### Determination of the biaxial strain in the (100) plane that gives Ca3Zr3Sn2C2 (P-4m2) the required mean nearest-neighbour distance

The biaxial strain in the (100) plane is varied until the mean nearest-neighbour distance of Ca3Zr3Sn2C2 (P-4m2) equals 2.512 Å to within 0.001 Å. Each run is a calculation with PBEsol in VASP. The set of admissible settings is restricted to -1, -0.5, 0, +0.5 and +1 %.

The first run, at 0 %, gives 2.500 Å. The present value is too low. As stretching a crystal usually moves its atoms apart, the appropriate next setting is +1 %. The calculation at this setting gives 2.512 Å. This value agrees with the target of 2.512 Å within the tolerance, so no further run is required.